The aim is to find the biaxial strain in the (0001) plane at which the minimum direct gap of NaLi5P2 (P3m1) equals 2.521 eV to within 0.010 eV. Calculations were performed with HSE06@PBE in GPAW. The structures used in these calculations had previously been relaxed with PBEsol. The computed settings are restricted to -2, -1, 0, +1 and +2 %.

The search starts at -1 %, with a result of 2.356 eV. Too low. With only one run, the direction is unknown, so 0 % was tried next. The result is 2.441 eV. A linear estimate based on the last two runs gives about +0.9 %. Of the available settings, +1 % is closest. It yields 2.496 eV. The value approached the target but did not reach it. The next run, at +2 %, yields 2.523 eV. This is within the tolerance, and the search ends after four runs. Interpolation between the runs places exactly 2.521 eV at about +1.93 %.